This search goes through 13 crystals that contain strontium looking for an effective electron mass of 0.396 mₑ, within 0.020 mₑ. We run r2SCAN in the unnamed code on one candidate at a time. Here is the band gap of every candidate, as found in earlier calculations.

<table>
<tr><th>candidate</th><th>band gap (eV)</th></tr>
<tr><td>RbSr2AsBr2 (P-6m2)</td><td>0.86</td></tr>
<tr><td>Sr2HfPbO6 (P4/mmm)</td><td>1.13</td></tr>
<tr><td>SrZnO2 (Pnma)</td><td>2.78</td></tr>
<tr><td>SrCaTi2O6 (Cmmm)</td><td>2.30</td></tr>
<tr><td>SrCa2F6 (P-3m1)</td><td>7.74</td></tr>
<tr><td>SrZrO3 (I4/mcm)</td><td>4.23</td></tr>
<tr><td>Sr2MgWO6 (I4/m)</td><td>3.45</td></tr>
<tr><td>SrSn2PbO6 (I-42m)</td><td>2.22</td></tr>
<tr><td>SrCaHf2O6 (Amm2)</td><td>4.49</td></tr>
<tr><td>Sr3TeO6 (R-3)</td><td>4.11</td></tr>
<tr><td>Ba3SrZr2Sn2O12 (I4mm)</td><td>3.11</td></tr>
<tr><td>SrCd2AsP (P4mm)</td><td>1.09</td></tr>
<tr><td>SrZn2O3 (Cmmm)</td><td>0.78</td></tr>
</table>

We lean on earlier results for crystals that contain strontium, in which a larger band gap mostly goes together with a larger effective electron mass.

We began with SrCaTi2O6, whose effective electron mass comes out at 0.612 mₑ.

The result is above the target, so the next pick has a smaller band gap. That is SrZn2O3, with 0.78 eV, and it gives 0.352 mₑ.

A linear estimate from the last two results points to a band gap near 1.04 eV. The nearest remaining candidate is SrCd2AsP (1.09 eV), which gives 0.249 mₑ.

For SrCd2AsP the result moved away from the target, which shows that the band gap alone does not settle it. The search continues. Since we fell short, the next candidate is SrSn2PbO6, whose band gap is larger at 2.22 eV. It comes out at 0.390 mₑ.

With that, we have found the crystal we wanted, and no further candidates need checking.